**Looking through crystals of space group C2 for a set formation energy**

The task is to find, among 12 crystals of space group C2, one with a formation energy of −3.496 eV/atom, give or take 0.100 eV/atom. Each candidate is calculated in turn with MACE-MPA-0+D3(BJ) in MACE 0.3.16. Each candidate's volume per atom is already known from past calculations. The table gathers them in one place.

```
candidate      volume per atom (Å³)
Al5Ga2As7                     22.81
InAgTeS                       28.52
Zr3Hf3Si2O16                  10.77
YScN2                         12.92
MgGe3O7                       11.32
Ca3Mg3N4                      14.62
SiGe3C2O4                     12.39
As4S3O3                       20.58
AlIn3Hg2Te8                   34.32
AlGaP2S8                      21.32
NbIBrO                        26.15
MgSc3HfIn3O12                 14.53
```

The choice of candidates draws on a trend seen in crystals of space group C2. There, a larger volume per atom mostly goes with a higher formation energy. The search opens with As4S3O3. Its formation energy is −0.681 eV/atom. This is above the target. A candidate with a smaller volume per atom should help, and Zr3Hf3Si2O16 has one, at 10.77 Å³. Its result is −3.500 eV/atom. This crystal matches −3.496 eV/atom closely enough. The search is over.